### Finding the biaxial strain in the (0001) plane that gives MoSeS (P-6m2) a chosen mean nearest-neighbour distance

Which biaxial strain in the (0001) plane gives MoSeS (P-6m2) a mean nearest-neighbour distance of 2.4684 Å? A deviation of up to 0.0008 Å is accepted. The mean nearest-neighbour distance is calculated with PBE+D3(BJ) in GPAW. Runs are possible only at -0.75, 0, +0.75 and +1.5 %.

A first calculation at +1.5 % gives 2.4737 Å.

Current value: too high. Because stretching a crystal usually moves its atoms apart, we move to +0.75 %. Result: 2.4685 Å. The target is 2.4684 Å, and this result lies within the tolerance. We stop here.